**What biaxial strain in the (0001) plane gives In4GeTe6S (P-3m1) the mean nearest-neighbour distance we are after**

To find the biaxial strain in the (0001) plane at which In4GeTe6S (P-3m1) has a mean nearest-neighbour distance of 2.8757 Å (within 0.0020 Å), I did a series of r2SCAN+rVV10 runs with VASP. The set-up only allows runs at -3, -2, -1 and 0 %, so I can't check any intermediate values.

The first run, at -2 %, gave 2.8629 Å. Because stretching a crystal usually moves its atoms apart, a value that is too low tells you which side of the range to search. I therefore went to 0 % and got 2.8815 Å. A straight line through the last two runs reaches the target at about -0.6 %. The nearest available setting is -1 %, which gave 2.8718 Å. So the search ends without a match. The target, 2.8757 Å, falls between the results for the neighbouring settings -1 % and 0 %, and neither is within the tolerance. The closest result is 2.8718 Å, for -1 %. On a straight line between the two, the target would be met at about -0.6 %.